**Adjusting the share of In replaced by Al to set the lattice parameter a of InSe (rock salt)**

We want to find the share of In replaced by Al at which InSe (rock salt) has a lattice parameter a of 5.60 Å, give or take 0.02 Å. The runs use SOGGA in VASP. Keep in mind that calculations can be run only at 0, 25, 50, 75 and 100 %, so the answer has to be one of these settings.

We start at 75 % and obtain 5.50 Å.

The result lies below the target, but a single run says nothing about the direction. A second run at 50 % gives 5.60 Å.

This meets the target of 5.60 Å within the tolerance, so no further runs are needed.